I search for the biaxial strain in the (0001) plane that brings the maximum zone-centre phonon frequency without LO shift of GaInSb2 (R3m) to 189.9 cm⁻¹ ± 0.6 cm⁻¹, calculating with PET-OMat-S in UPET 0.3.1. The settings I can compute are limited to -2.4, -1.2, 0, +1.2 and +2.4 %.

Starting at +2.4 %, I get 186.9 cm⁻¹. My first run used the setting at one end of the range, and its result came out too low. That leaves only settings on one side, so I ran +1.2 % next, which gives 189.8 cm⁻¹. That is within the tolerance, so the search ends here.